### Target elastic constant C12 search across crystals that contain cadmium

This search covers 13 crystals that contain cadmium. The aim is an elastic constant C12 of 91.39 GPa, within 3.00 GPa, calculated with SevenNet-0 in SevenNet 0.13.0, one crystal after another. Earlier calculations supply the volume per atom of the candidates. They appear in the following table.

| candidate | volume per atom (Å³) |
|---|---|
| CdCo2Si (P4/mmm) | 12.99 |
| Cd2TeSe (P3m1) | 33.14 |
| CdS (wurtzite) | 26.27 |
| CdSnF4 (R-3m) | 15.20 |
| Mn6GaCdC2 (P4/mmm) | 11.85 |
| Mg2Zn3Cd3O8 (P3m1) | 14.01 |
| Zn4CdO5 (I-4m2) | 13.25 |
| MgCd3Te2Se2 (P3m1) | 32.27 |
| ZnCdGeSnO6 (R3) | 12.74 |
| ZnCd2HgTe4 (P3m1) | 34.75 |
| HgCdSe2 (P3m1) | 30.46 |
| AlGaCdSe4 (I-4) | 26.91 |
| Sc4CdPb (P-6m2) | 23.63 |

Among crystals that contain cadmium, a larger volume per atom mostly goes with a lower elastic constant C12, according to earlier results. The search uses this to pick candidates.

We start with CdSnF4 and get 72.99 GPa. We need a higher value and turn to Mn6GaCdC2, with a smaller volume per atom of 11.85 Å³. It returns 91.64 GPa. This crystal fits 91.39 GPa, so the search closes after two runs.